## Tuning the in-plane stress of TaIrTe4 (Pmn2_1) by biaxial strain in the (001) plane

At which biaxial strain in the (001) plane does the in-plane stress of TaIrTe4 (Pmn2_1) reach -1.44 GPa, within 0.30 GPa? Calculations with MACE-MPA-0+D3(BJ) in MACE answer this. The data set covers -2, -1, +1 and +2 % and no other settings.

Run 1 is at -2 %. The result is -2.74 GPa.

The current value is too low. The next setting is -1 %, because more stretching needs more tensile stress. The result is -1.36 GPa.

This meets the target of -1.44 GPa. The setting is -1 %, with -1.36 GPa. The search took two runs.